Out of 11 crystals of space group C2/m that contain oxygen, we look for one with a shear modulus of 26 GPa, within 2 GPa, and compute the shear modulus one candidate at a time with SevenNet-0 in SevenNet. Earlier calculations tell us the formation energy of all the candidates. Let us write them down.

<table>
<tr><th>candidate</th><th>formation energy (eV/atom)</th></tr>
<tr><td>ZrHfGe2O8</td><td>-2.3658</td></tr>
<tr><td>Ca2LaRuO6</td><td>-2.3882</td></tr>
<tr><td>MgGeO3</td><td>-2.1779</td></tr>
<tr><td>HfGeO4</td><td>-2.5705</td></tr>
<tr><td>AlInCu2O4</td><td>-1.5886</td></tr>
<tr><td>LiInO</td><td>-1.1349</td></tr>
<tr><td>La2ScAlO6</td><td>-3.4416</td></tr>
<tr><td>Hf2SiGeO8</td><td>-2.7590</td></tr>
<tr><td>AlInCu2Sn2O8</td><td>-1.4265</td></tr>
<tr><td>ScInSi2O7</td><td>-2.7451</td></tr>
<tr><td>LaYCu2O4</td><td>-2.3775</td></tr>
</table>

Earlier results for crystals of space group C2/m that contain oxygen show that those with a higher formation energy mostly have a lower shear modulus. We use that to pick which candidate to try.

Our first calculation, for La2ScAlO6, gives a shear modulus of 66 GPa.

That lands too high. We choose HfGeO4, which has a higher formation energy of -2.5705 eV/atom, and get 41 GPa.

We take a linear estimate through the last two results: a formation energy of about -2.0478 eV/atom. The best match left is MgGeO3, at -2.1779 eV/atom, which gives 64 GPa.

That goes against the rule of thumb: MgGeO3 takes us away from the target. Clearly formation energy isn't the whole story, so we continue. Since we're above the target, we try AlInCu2Sn2O8, with its higher formation energy of -1.4265 eV/atom. It gives 25 GPa.

This crystal meets 26 GPa, and we need to look no further.